At which pressure does the lattice parameter a of HfTiN2 (P4/mmm) attain 3.084 Å, within a tolerance of 0.001 Å? This question is addressed by SCAN calculations in VASP 6.6.1. Runs could be performed exclusively at 0, 2, 4 and 6 GPa, and no intermediate settings were considered.

The first run, at 0 GPa, gives 3.101 Å. The current value is too high. As pressure usually shortens the lattice parameters, the appropriate next setting is 2 GPa, for which the calculation returned 3.095 Å.

From a linear estimate through the last two points, the target is expected near 5.7 GPa. We therefore run at 6 GPa, the closest available setting, and obtain 3.082 Å. Since the target is bracketed by the runs at 2 GPa and 6 GPa, an intermediate setting, 4 GPa, is chosen. It yields 3.088 Å. Results for the neighbouring settings 4 GPa and 6 GPa lie on either side of the target of 3.084 Å, and neither is within the tolerance. The best available setting is thus 6 GPa, which gives 3.082 Å. Interpolating linearly between the two results yields an estimate of about 5.3 GPa.